Tuning the minimum direct gap of Al3SbAsP (P3m1) through the pressure

This search looks for the pressure that gives Al3SbAsP (P3m1) a minimum direct gap of 0.764 eV, within 0.010 eV. Each run is a calculation with PBE in VASP. Runs were possible at a fixed set of values, namely 0, 2, 4, 6 and 8 GPa.

The search begins at 0 GPa, which gives 0.553 eV. The first run sat at one end of the range of settings, and its result came out too low. That leaves settings on one side only. The next run, at 2 GPa, gives 0.641 eV. The last two runs define a straight line. It hits the target at roughly 4.8 GPa. At 4 GPa, the nearest setting, the value is 0.709 eV. A straight line through the last two runs reaches the target at about 5.6 GPa. The nearest available setting is 6 GPa, which gives 0.763 eV. This meets the target closely enough, and the search ends.